**Looking through crystals that contain cadmium for a wanted band gap**

Search over 10 crystals that contain cadmium for a band gap of 1.2 eV, to within 0.1 eV. Calculations: HSE06 in VASP, one crystal at a time. The crystal structures used here come from relaxations done with r2SCAN.

Known mean atomic mass for all candidates:

| candidate | structure | mean atomic mass (u) |
|---|---|---|
| MgZnCd2O4 | R3m | 47.3 |
| Na5Cd2As3 | I4/mmm | 56.5 |
| ZnCd2Hg3Te3S3 | Cm | 114.2 |
| CdPb5Te6 | C2/m | 159.5 |
| CsCdF3 | cubic perovskite | 60.5 |
| ZnCd3Te3Se | R3m | 108.0 |
| Mg2ZnCdS4 | C2/m | 44.3 |
| Cd8Se5S3 | C2/m | 86.9 |
| CdSe | wurtzite | 95.7 |
| MgZn2CdO4 | Amm2 | 41.4 |

For crystals that contain cadmium, a higher mean atomic mass has mostly gone with a smaller band gap in earlier results. This guides the choice here.

For Mg2ZnCdS4, taken first, the calculated band gap is 2.3 eV. That is above the target. Moved to a higher mean atomic mass with CsCdF3, at 60.5 u. Result: 5.4 eV. The result for CsCdF3 runs counter to the rule and away from the target, which shows the mean atomic mass is not all that matters. The search goes on. Going to a higher mean atomic mass because the value is too high: ZnCd2Hg3Te3S3, mean atomic mass 114.2 u, result 0.2 eV. From a linear estimate the target should lie at a mean atomic mass of about 103.9 u. The nearest candidate still untried is ZnCd3Te3Se, at 108.0 u, which gives 1.2 eV. This is the crystal sought (target 1.2 eV). Search stopped after four runs.